**Screening crystals of space group P-4m2 for a given mean nearest-neighbour distance**

We search 14 crystals of space group P-4m2 for a mean nearest-neighbour distance of 1.9565 Å, within 0.0300 Å, calculating one candidate at a time with PET-OMat-S in UPET. The candidates and their known mean atomic masses are as follows.

| candidate | mean atomic mass (u) |
|---|---|
| TiSi3O8 | 21.68 |
| HfSiC2 | 57.65 |
| Sc3V3Tl2C2 | 72.05 |
| Sn2NCl | 71.72 |
| ScAlN2 | 24.99 |
| Si7C | 26.08 |
| TiAl3Co3W | 61.18 |
| V3Zn3Ga2N2 | 51.64 |
| MnCoNi3Pd3 | 76.15 |
| MnCo4Ni3 | 58.34 |
| NbFeN2 | 44.19 |
| PbC3 | 60.81 |
| AlAgTe2 | 97.51 |
| TiAl2GaSb2As2 | 70.61 |

Within crystals of space group P-4m2, earlier results link a higher mean atomic mass to a larger mean nearest-neighbour distance in most cases. This points the search to the next candidate. The calculation for MnCoNi3Pd3, the first candidate, gives 2.6149 Å. This is too high, so a crystal with a lower mean atomic mass is next: Si7C, with 26.08 u. It gives 2.2256 Å. Too high. The next candidate should have a lower mean atomic mass, so we take TiSi3O8 (21.68 u). Its result is 1.6383 Å. The result is below the target. We turn to ScAlN2, whose mean atomic mass is higher at 24.99 u, and obtain 1.9811 Å. The search stops here, since this crystal meets the requirement. It took four runs.